The question is which of 8 sheets that contain bismuth has an interlayer binding energy of 0.1859 J/m², within 0.0050 J/m². Candidates were calculated one after another with r2SCAN+D3(BJ) using VASP 6.6.1. The following table gives the layer spacing of the candidates, taken from earlier calculations.

| candidate | form | layer spacing (Å) |
|---|---|---|
| BiSbTeSe2 | parallel, Se over Te | 9.92 |
| BiSbTe2Se | turned 180°, Te over Sb | 10.32 |
| Bi2S3 | turned 180°, S over Bi | 9.42 |
| Bi2Te2S | turned 180°, Te over S | 10.26 |
| BiSbTe2S | parallel, Te over S | 11.01 |
| Bi2TeSe2 | parallel, Se over Te | 9.96 |
| BiSbSe3 | parallel, Se over a deeper Se | 9.72 |
| Bi2Te2Se | turned 180°, Te over Se | 11.25 |

For sheets that contain bismuth, earlier results indicate that the interlayer binding energy is mostly lower where the layer spacing is larger. This was taken into account when the candidates were chosen. First, Bi2TeSe2 was calculated, yielding an interlayer binding energy of 0.3151 J/m². This result is too high, so a candidate with a larger layer spacing was taken next: BiSbTe2S, with a layer spacing of 11.01 Å. It gave 0.1827 J/m². This crystal was therefore identified as the one sought, after two runs.